Searching crystals of space group R3m for a given minimum direct gap

The candidates are 12 crystals of space group R3m. The goal is a minimum direct gap of 2.757 eV, within 0.060 eV. Each candidate is calculated separately with LDA in VASP.

For each candidate, the formation energy is already known from earlier calculations. The table shows these values.

```
candidate   formation energy (eV/atom)
Y2AlGa2N5                      -1.1292
AlGa4In3P8                     -0.3277
MgZn4HgS6                      -0.8641
GaSe                           -0.5433
AlGa3Sb4                       -0.1249
MgZn3PbS5                      -0.8584
GaAlAs2                        -0.3892
Al7AsP6                        -0.5816
YAlAsP                         -0.6178
Al2SeS                         -0.8090
AlBPN                          -0.9354
CaSnO3                         -2.4953
```

For crystals of space group R3m, earlier results show a trend. Where the formation energy is higher, the minimum direct gap is mostly smaller. The choice of candidates follows this trend.

The first calculation is for MgZn4HgS6. The minimum direct gap is 0.964 eV. The result lies below the target. The search moves to a lower formation energy. The next candidate is CaSnO3, with -2.4953 eV/atom. It yields 2.768 eV. The sought crystal has been found. No further candidates are checked.